Selecting a crystal by cohesive energy from crystals that contain phosphorus

Among 14 crystals that contain phosphorus, which one reaches a cohesive energy of 4.501 eV/atom within 0.080 eV/atom? PBEsol calculations in VASP 6.6.1 test one candidate at a time. The crystal structures were relaxed with r2SCAN beforehand.

Known values of the mean atomic mass for all candidates:

```
candidate          mean atomic mass (u)
B2AsP (Cm)                           32
ZnAlPSe (R3m)                        51
InP (zinc blende)                    73
GaP (wurtzite)                       50
BP (zinc blende)                     21
B6SbP5 (P31m)                        28
AgPN2 (I-42d)                        42
Na3P (ReO3 type)                     25
BeAl2SiP4 (I-42m)                    27
AlInAsP (P3m1)                       62
AlP (P4_2/mnm)                       29
AlInBP3 (Cm)                         41
BaP (P-6m2)                          84
Al3InP4 (Amm2)                       40
```

Among crystals that contain phosphorus, a higher mean atomic mass has mostly gone with a lower cohesive energy in earlier results, and the search uses this as a guide.

For the first candidate, AlInBP3, the cohesive energy comes out as 4.376 eV/atom. Too low, so the search moves to a lower mean atomic mass. The choice is Al3InP4, with 40 u, which gives 4.193 eV/atom. Against the rule of thumb, Al3InP4 moved the result away from the target. The mean atomic mass alone does not decide the outcome. To raise the result, a crystal with a lower mean atomic mass is taken: AlP (29 u). Its result is 4.365 eV/atom. The result is too low. A crystal with a lower mean atomic mass follows, BeAl2SiP4 at 27 u, and gives 4.474 eV/atom. The result lies within the tolerance, so this crystal is the one sought. The search took four runs.